**Search among crystals of space group R3m for a wanted minimum optical phonon frequency**

Target minimum optical phonon frequency 136.18 cm⁻¹, tolerance 5.00 cm⁻¹, among 11 crystals of space group R3m. Calculations one candidate at a time, PBE in VASP 6.6.1.

Candidates and their volume per atom from prior calculations:

```
candidate  volume per atom (Å³)
GaInSbP                   28.41
Ga5BiSb4                  30.69
BaYbPBr                   32.14
Al4GaAs5                  23.59
AlIn4As5                  28.34
ZnSnN2                    14.08
NbVPC                     12.62
AlBP2                     16.17
RbBrO3                    19.85
ZnSiN2                    10.78
ZnGeN2                    11.98
```

The choice of candidate relies on earlier results for crystals of space group R3m, in which a larger volume per atom mostly came with a lower minimum optical phonon frequency.

First run on Ga5BiSb4: 27.87 cm⁻¹. A smaller volume per atom should raise the result. Candidate AlBP2 (16.17 Å³) gives 137.70 cm⁻¹. This crystal is the one sought. Search complete.